The question was which of 13 crystals of space group C2 reaches a band gap of 0.94 eV within 0.10 eV, and we answered it by calculating one candidate at a time with PBEsol in VASP 6.6.1. The table below lists the mean nearest-neighbour distance of each candidate, as known from earlier calculations.

| candidate | mean nearest-neighbour distance (Å) |
|---|---|
| Ga2In3Sb5 | 2.70 |
| Ga2In3As5 | 2.51 |
| K2TaNbO6 | 2.09 |
| AlGa2InP4 | 2.38 |
| MgZnAs2O7 | 1.77 |
| Sc6GaInN8 | 2.20 |
| Li2Ga2Se3S | 2.37 |
| Ga2In3P5 | 2.41 |
| Si2SeS3 | 2.17 |
| Si2GeS6 | 2.15 |
| HfWSi2Ge2 | 2.58 |
| Co3NiCu4 | 2.45 |
| Ga3InB2P6 | 2.12 |

In earlier results for crystals of space group C2, the band gap was mostly smaller where the mean nearest-neighbour distance was larger. The search uses this as a guide.

Starting with Li2Ga2Se3S, we obtain 2.30 eV. Since the result is too high, we chose Ga2In3Sb5, whose mean nearest-neighbour distance is larger at 2.70 Å, and obtained 0.00 eV. The last two results, taken on a straight line, call for a mean nearest-neighbour distance near 2.57 Å, and the best match remaining, HfWSi2Ge2 with 2.58 Å, gives 0.00 eV. Since the result is too low, we chose AlGa2InP4, whose mean nearest-neighbour distance is smaller at 2.38 Å, and obtained 1.53 eV. A linear estimate from the last two results points to a mean nearest-neighbour distance of about 2.46 Å. Among those left, Co3NiCu4 (2.45 Å) is closest, with a result of 0.00 eV. Joining the last two results by a straight line suggests a mean nearest-neighbour distance of roughly 2.41 Å. The closest remaining candidate is Ga2In3P5, at 2.41 Å, which yields 0.97 eV. The target, 0.94 eV, is thus matched within the tolerance, and the search ends with this crystal after six runs.